**Adjusting strain along [100] under uniaxial stress to obtain a given density for Rb2PbO3 (Cmcm)**

The question taken up next concerns Rb2PbO3 (Cmcm): which strain along [100] under uniaxial stress gives it a density of 5.55 g/cm³, to within 0.01 g/cm³? It is settled by calculations with PBE+D3 in SIESTA. Calculations are available at -0.8, 0, +0.8 and +1.6 % and at no other settings.

We begin at 0 %, where the calculation yields 5.58 g/cm³. So far the result is too high. It is known that stretching a crystal usually lowers its density, and this points the search toward +0.8 %. The value there is 5.55 g/cm³. Since this falls within the tolerance, the search is complete.